The task is to find which of 15 crystals of space group Cm has a minimum direct gap of 0.977 eV, within 0.080 eV. Single-candidate runs with WC in GPAW are used. Lattice parameters and atomic positions come from an earlier relaxation with PBEsol. The mean atomic mass of each candidate is already known:

```
candidate	mean atomic mass (u)
Si5PbC6	34.97
YGa2N3	45.06
Cd4Te2SeS	101.98
Lu2AlGaO6	54.26
ZnGe2SnN4	48.17
Si5SnC6	27.60
Si5GeC6	23.76
CdGe2SnN4	54.05
Ta2NbSbO10	52.61
ScGa5N6	39.80
Ge2Bi2Te5	133.47
AlGaSe3	66.72
Ga3SbAsP	72.80
Al2GaIn2P5	50.82
Al2GaSb2As	73.69
```

Trend for crystals of space group Cm from earlier results: higher mean atomic mass, mostly smaller minimum direct gap. The search follows this trend.

Run 1: Ta2NbSbO10, minimum direct gap 2.241 eV. Above target, so the next choice is Cd4Te2SeS, with a higher mean atomic mass of 101.98 u. It yields 0.374 eV. A straight line through the previous two results gives a mean atomic mass of about 86.03 u for the target. Next is Al2GaSb2As (73.69 u), the nearest remaining, with 0.858 eV. The straight line through the two latest results reaches the target near a mean atomic mass of 66.73 u. The nearest candidate left is AlGaSe3, at 66.72 u, which gives 0.934 eV. This crystal satisfies the tolerance for the target value 0.977 eV, which ends the search after four runs.